**Screening of crystals of space group F-43m for a target mean nearest-neighbour distance**

Among 12 crystals of space group F-43m, one with a mean nearest-neighbour distance of 2.171 Å, within 0.030 Å, is sought. The mean nearest-neighbour distance is calculated for one candidate at a time at the MACE-MPA-0 level with MACE 0.3.16. The table below lists the previously known mean atomic mass of each candidate.

| candidate | mean atomic mass (u) |
|---|---|
| KLaHfRuO6 | 55.36 |
| InAgPdRe | 128.83 |
| CuAgRhRu | 93.85 |
| InMo4Se8 | 86.95 |
| Al4FeHgS8 | 44.35 |
| BaSrHfPbO6 | 70.66 |
| KBH4 | 8.99 |
| TaIrWMo | 163.24 |
| Mg4TeO7 | 28.07 |
| MnAlNiSi | 42.17 |
| BaLaTiFeO6 | 47.59 |
| SrLaTiFeO6 | 42.62 |

Earlier results for crystals of space group F-43m show that a higher mean atomic mass mostly goes with a larger mean nearest-neighbour distance, and this trend is used to guide the choice of candidates.

Calculation of the first candidate, CuAgRhRu, gives 2.674 Å. The result lies above the target, and the next candidate is therefore Mg4TeO7, whose mean atomic mass is lower at 28.07 u. A value of 1.938 Å is obtained. Linear estimation based on the last two results indicates a mean atomic mass of roughly 48.89 u. The candidate nearest to this, BaLaTiFeO6 at 47.59 u, results in 2.150 Å. With this value, the target of 2.171 Å is reached, and this crystal was taken as the answer after three runs.